The question is at which thickness of a film with (11-20) faces the surface energy of TiSiC2 (R3m) reaches 2.131 J/m², within 0.002 J/m². I answered it with PBEsol calculations in ABINIT. The choice is limited to 4.8, 6.3, 7.9 and 9.5 Å, so any answer has to be one of those.

At 9.5 Å the result is 2.087 J/m². Since the opening run sat at an extreme of the available settings and fell short, there is only one direction left to go. The next choice is therefore 7.9 Å, which gives 2.127 J/m². That step went the right way but not far enough, so the next run is further on, at 6.3 Å. It gives 2.131 J/m². The result is within the tolerance around the target, which ends the search after three runs.